This entry looks for the strain along [110] under uniaxial stress at which Ba2ZrTiO6 (P4/mmm) has a band gap of 1.835 eV, within 0.005 eV. The runs use optB88-vdW in SIESTA. Structures were relaxed beforehand with r2SCAN. Only -1.5, 0, +1.5 and +3 % can be used as settings.

The first calculation is done at +3 %. It gives 1.723 eV.

The search began at the end of the range. That first value was too low. So the remaining settings all lie on one side. Next comes +1.5 %, which gives 1.775 eV.

The next setting comes from a straight line through the last two runs, which gives about -0.2 %. The nearest available choice is 0 %. The run there gives 1.822 eV.

Not far enough yet. The next setting is -1.5 %, further in the same direction. It gives 1.834 eV.

The result meets the target within the tolerance. No further runs are needed.